Screening crystals that contain germanium for a specified volume per atom

Find, among 10 crystals that contain germanium, one with a volume per atom of 28.57 Å³ within 0.50 Å³. Each candidate is calculated in turn with SevenNet-l3i5 in SevenNet 0.13.0.

Known beforehand is the mean atomic mass of every candidate:

```
candidate              mean atomic mass (u)
Si3Ge4Sn2C (P3m1)                        62
Mg2SiGeN4 (Pc)                           26
GdFeCoGe2 (I-4m2)                        83
GeSb2Te2Se2 (I-4m2)                     104
Ge5Pb (P2_1)                             95
Si3Ge3N8 (R3)                            30
HfGe3O8 (C2/m)                           44
Zr4GeO10 (Immm)                          40
ZnCu2GeSe2S2 (Pmn2_1)                    61
LaGeNO2 (I2_12_12_1)                     52
```

Use the trend found earlier for crystals that contain germanium: a higher mean atomic mass mostly means a larger volume per atom.

We start with Ge5Pb: 24.06 Å³. Since the value is too low, GeSb2Te2Se2 follows, its mean atomic mass being higher at 104 u. It yields 28.73 Å³. The search ends here: this crystal is the one sought, after two runs.